Which of 9 crystals of space group R-3m has a minimum direct gap of 3.622 eV, within 0.100 eV? To answer this, candidates are calculated one after another with PBE in CP2K. Before these calculations, the structures were relaxed with a different method, LDA. For every candidate, the mean atomic mass is known beforehand, as shown below.

\begin{tabular}{lr}
\hline
candidate & mean atomic mass (u) \\
\hline
Sc4GaN5 & 32.0 \\
RbScO2 & 40.6 \\
Li5Br2Cl3 & 30.1 \\
Pb2TeSe & 155.2 \\
CsPt2Se3 & 126.7 \\
LiGaO2 & 27.2 \\
K2TaNbO6 & 44.8 \\
Sc4InN5 & 36.5 \\
ScGaN2 & 35.7 \\
\hline
\end{tabular}

For crystals of space group R-3m, earlier results show that a higher mean atomic mass mostly goes with a smaller minimum direct gap, and the choice of candidates followed this trend.

Starting with Pb2TeSe, the calculated minimum direct gap is 0.232 eV. This is too low, so a crystal with a lower mean atomic mass is next: RbScO2, whose mean atomic mass is 40.6 u. It gives 3.611 eV. This is within the tolerance, and the search ended after two runs with this crystal.